# The electron affinity of ScTlS2 (P6_3/mmc) as a function of thickness of a film with (11-20) faces

For ScTlS2 (P6_3/mmc), which thickness of a film with (11-20) faces brings the electron affinity to 2.884 eV, give or take 0.010 eV? We find out by running r2SCAN in VASP. Calculations can be done at 3.7, 5.6, 7.5 and 9.3 Å and at no other settings.

The first run, at 5.6 Å, gives 3.047 eV.

This lies above the target. To see which way the value moves, we run at 7.5 Å as well and get 2.881 eV.

That meets the target, so we stop after two runs.